Which of 11 crystals of space group P2_1/c that contain tellurium has a density of 8.3 g/cm³, within 0.2 g/cm³? We calculate the density for one candidate at a time, using PBEsol in VASP.

Each candidate comes with a known mean atomic mass, as listed here.

\begin{tabular}{lr}
\hline
candidate & mean atomic mass (u) \\
\hline
LiScTe4 & 94 \\
BaPTe3 & 110 \\
TiTe2O6 & 44 \\
PbTe2O6 & 62 \\
Cd3TeO6 & 56 \\
CoAuTe4 & 128 \\
MgPdTe4 & 107 \\
SnTe2O6 & 52 \\
PdPtTe4 & 135 \\
Ag2Te & 114 \\
PbPTe3 & 124 \\
\hline
\end{tabular}

We can make use of earlier results for crystals of space group P2_1/c that contain tellurium. In those, the mean atomic mass and the density mostly rise together, so a higher mean atomic mass points to a higher density.

We begin with BaPTe3. Its density comes out as 5.5 g/cm³.

The result falls short of the target. So we look for a higher mean atomic mass and take PdPtTe4, with 135 u. Its result is 9.4 g/cm³.

Following the straight line through the last two results leads to a mean atomic mass near 128 u. The best match left is CoAuTe4, at 128 u. Its value is 9.2 g/cm³.

Too high. To bring the value down, we move to a lower mean atomic mass. The next candidate is Ag2Te with 114 u, and it gives 8.7 g/cm³.

No crystal turned up this time. Taken together, the results and the search rule point to a mean atomic mass between 110 u and 114 u. Yet every candidate still untried lies outside that interval. So the search closes here, and the best result remains that of Ag2Te, with 8.7 g/cm³.